Crystals that contain chlorine: search for a set band gap

This search looked for a crystal among 13 crystals that contain chlorine whose band gap came to 4.84 eV within 0.20 eV, calculating each candidate in turn with HSE06@PBE in GPAW 26.7.0. Structural relaxation had been carried out earlier with a different method, r2SCAN. The known values of mean atomic mass for the candidates were:

<table>
<tr><th>candidate</th><th>structure</th><th>mean atomic mass (u)</th></tr>
<tr><td>Cs2SnBr3Cl3</td><td>R-3m</td><td>81.2</td></tr>
<tr><td>CsClO3</td><td>Pnma</td><td>43.3</td></tr>
<tr><td>Li2BrCl</td><td>Imma</td><td>32.3</td></tr>
<tr><td>Rb2LaAgCl6</td><td>Fm-3m</td><td>63.0</td></tr>
<tr><td>Au5Cl4F</td><td>I4/mmm</td><td>114.6</td></tr>
<tr><td>RbTlCl3</td><td>Fm-3m</td><td>79.2</td></tr>
<tr><td>Li2PtCl6</td><td>Fm-3m</td><td>46.9</td></tr>
<tr><td>K3Sb2Cl9</td><td>P321</td><td>48.6</td></tr>
<tr><td>RbKSr2Cl6</td><td>Cmmm</td><td>51.3</td></tr>
<tr><td>Rb3BiCl6</td><td>Fm-3m</td><td>67.8</td></tr>
<tr><td>Li3ClO</td><td>Pm-3m</td><td>14.5</td></tr>
<tr><td>AgCl</td><td>P6_3/mmc</td><td>71.7</td></tr>
<tr><td>In2BrCl</td><td>Amm2</td><td>86.2</td></tr>
</table>

In earlier results for crystals that contain chlorine, those with a higher mean atomic mass had mostly shown a smaller band gap. The candidates were selected on this basis. The search started with Cs2SnBr3Cl3, for which the result was 2.94 eV. The result fell short of the target, and RbKSr2Cl6, whose mean atomic mass was 51.3 u, was chosen for its lower mean atomic mass. It gave 6.11 eV. A linear estimate from the last two results placed the target near a mean atomic mass of 63.3 u. The closest remaining candidate was Rb2LaAgCl6, at 63.0 u, which gave 4.88 eV. With this result, the crystal that had been sought was found after three runs.